Task: determine the biaxial strain in its plane for which the mean nearest-neighbour distance of NiSb2Te4 (single layer) equals 2.870 Å to within 0.002 Å, using PET-OMat-S calculations in UPET. Only 0, +1, +2 and +3 % may be used as settings for the runs.

We start at 0 % and obtain 2.861 Å.

The current result is too low. Given that stretching a crystal usually moves its atoms apart, +2 % is the sensible next choice, and it yields 2.881 Å.

Linearly, the target would lie at about +0.9 %. The closest setting available is +1 %. It gives 2.871 Å.

The result agrees with the target of 2.870 Å within the tolerance, so no further runs are needed.